# Search over pressure for a target lattice parameter c of CuAu (P4/mmm)

For CuAu (P4/mmm), the pressure was sought at which the lattice parameter c equalled 3.32 Å to within 0.01 Å. The lattice parameter c was calculated with PET-MAD-S 1.6 using UPET. Runs were possible only at the following settings: 0, 5, 10 and 20 GPa.

The search began at 0 GPa, where the result was 3.56 Å. The current value was too high, and because pressure usually shortens the lattice parameters, the search turned to the side this implied. At 5 GPa the result was 3.46 Å. From a linear estimate based on the last two runs, the target was expected at about 12.0 GPa. The next run, at 10 GPa, gave 3.36 Å. Although the previous step moved towards the target, it fell short, and a run at 20 GPa followed. The result was 3.31 Å. This met the target of 3.32 Å within the tolerance, and no further runs were made.